Biaxial strain in the (001) plane required for a target maximum zone-centre phonon frequency without LO shift in Ba2SnPbO6 (Fm-3m)

The biaxial strain in the (001) plane at which the maximum zone-centre phonon frequency without LO shift of Ba2SnPbO6 (Fm-3m) reaches 712 cm⁻¹, within 4 cm⁻¹, is sought by calculations with PBE in VASP. Runs are restricted to -2, -1, 0, +1 and +2 %.

A first run is made at +2 % and gives 634 cm⁻¹. +1 % was chosen next and gave 648 cm⁻¹. It was selected because the first run, made at an extreme setting, gave a value that was too low, which leaves only the settings on one side. The last step went the right way but not far enough, so 0 %, further on, is run next. It gives 666 cm⁻¹. A straight line through the last two runs reaches the target at about -2.6 %. The nearest available setting, -2 %, gives 710 cm⁻¹. This is within the tolerance, and the search ends after four runs.